## Screening crystals that contain fluorine for a given band gap

Which of 10 crystals that contain fluorine has a band gap of 8.54 eV, within 0.30 eV? The band gap is calculated with r2SCAN in VASP, one candidate at a time. Before starting, the mean atomic mass of each crystal is available, as follows.

```
candidate	structure	mean atomic mass (u)
CaF2	R-3m	26
Ca2F	P6/mmm	33
K2IF	R-3m	56
H7NF4	R3c	8
KH3F4	R-3c	15
Na2IF	R-3m	48
CsTlF4	Pbcm	69
RbKF2	R-3m	41
CaF2	P4/mmm	26
K3OF	Pm-3m	30
```

Within crystals that contain fluorine, earlier results suggest that a higher mean atomic mass mostly means a smaller band gap. Candidates picked with that in mind. Started with CsTlF4. Its band gap comes out at 3.39 eV. Going to a lower mean atomic mass because the value is too low: RbKF2, mean atomic mass 41 u, result 6.64 eV. The value is too low, so the next pick has a lower mean atomic mass. K3OF, with 30 u, gives 1.24 eV. The result for K3OF moved away from the target, against the rule of thumb, so mean atomic mass is not all that counts. Carrying on. Result below target. Next candidate H7NF4, whose mean atomic mass of 8 u is lower. It gives 8.27 eV. Match found: this is the crystal that was looked for. Search closed.